Target: a strain normal to the plane of -0.7 % for MgZn2CdTe4 (Cm), to within 0.2 %, by varying the biaxial strain in the (001) plane. Calculations were done with LDA in CP2K. Only -1.5, -0.75, +0.75 and +1.5 % can be used as settings for the runs.

A first calculation at -1.5 % yields 1.6 %.

At this stage the value is too high. Given that a crystal that is stretched in a plane usually gets thinner across it, the next setting is +0.75 %, at -0.8 %. That meets the tolerance, and the search finishes after two runs.